Starting from 10 crystals that contain lanthanum, candidates were calculated one by one with PBE+D3(BJ) in VASP 6.6.1 to find one with a volume per atom of 32.2 Å³, within 0.7 Å³. Each candidate's mean atomic mass was known beforehand, as listed here.

```
candidate,structure,mean atomic mass (u)
LaH2,fluorite,47.0
LaZrBr2,R3m,97.5
LaCu2,P6/mmm,88.7
LaBr3,P6_3/m,94.7
LaAlO3,P3m1,42.8
La2Si3O9,P6_3/m,36.1
LiLaH2F2,R3m,31.0
La3ScGa2Te9,P31m,116.6
La2Se3,R-3m,102.9
La3In,Cu3Au type,132.9
```

In earlier results for crystals that contain lanthanum, those with a higher mean atomic mass mostly also had a larger volume per atom, and this trend guided the search.

The first calculation, for LaBr3, gave a volume per atom of 30.6 Å³.

To raise the value, a higher mean atomic mass was needed. La2Se3, with a mean atomic mass of 102.9 u, came next and gave 31.9 Å³.

This crystal satisfied the target within the tolerance, and no further candidates were checked.